# Finding the pressure at which Tl3AsS3 (R3m) has a desired lattice parameter a

Calculations with PBE in CP2K were used to locate the pressure at which the lattice parameter a of Tl3AsS3 (R3m) came to 9.25 Å, within 0.03 Å. Only the settings 0, 2, 4 and 6 GPa were available for the calculations.

A first calculation was performed at 0 GPa and yielded 9.90 Å.
The value obtained so far was too high. Since pressure usually shortens the lattice parameters, the search moved to 4 GPa, which gave 9.41 Å.
A linear estimate from the last two runs placed the target near 5.3 GPa. The run at 6 GPa, the closest available setting, yielded 9.27 Å.
The target of 9.25 Å was thus met within the tolerance, and no further runs were made.

All runs described above are listed below in the order in which they were carried out.

```
pressure (GPa)	a (Å)
0	9.90
4	9.41
6	9.27
```